# Adjustment of pressure to reach the required lattice parameter b of SiGe (Cm)

At which pressure does the lattice parameter b of SiGe (Cm) come to 3.946 Å, within 0.003 Å? Calculations with PBE in GPAW answer this. Runs are available only at the following settings: 0, 1, 2 and 3 GPa.

Starting at 0 GPa, the calculation gives 3.981 Å. Status: too high. Because pressure usually shortens the lattice parameters, the search moves to 2 GPa, which yields 3.945 Å. The result meets the target of 3.946 Å within tolerance. The search ends after two runs.